Solution: tuning the mean nearest-neighbour distance of CdSe (wurtzite) through the biaxial strain in the (10-10) plane

I want the biaxial strain in the (10-10) plane at which CdSe (wurtzite) has a mean nearest-neighbour distance of 2.625 Å, to within 0.001 Å. To find it, I run Stillinger-Weber calculations in LAMMPS. I can only carry out calculations at -2, -1, 0, +1 and +2 % and at no other setting.

At 0 % I obtain 2.620 Å.

So far the value is too low. From physics, stretching a crystal usually moves its atoms apart. I therefore continue with +2 %, and the result is 2.625 Å.

I am now within the tolerance of the target and stop after two runs.